This entry determines the biaxial strain in the (111) plane at which TaMo (CsCl type) attains a volume per atom of 16.964 Å³, within a tolerance of 0.020 Å³. The calculations use PBE and were run in VASP. It should be understood that results can be obtained solely at 0, +0.5, +1 and +1.5 %.

The first run, at +1 %, gives 16.996 Å³. The next run uses 0 % and gives 16.845 Å³. This setting was chosen because the value so far was too high, and stretching a crystal usually gives it more volume.

As 0 % and +1 % give results on opposite sides of the target, the next run is placed between them, at +0.5 %. Its result is 16.915 Å³. Between the adjacent settings +0.5 % and +1 % the result passes the target of 16.964 Å³, yet neither falls within the tolerance. Interpolating linearly gives about +0.80 % as the point where the target would be reached. Of the two, +1 % comes closest, at 16.996 Å³.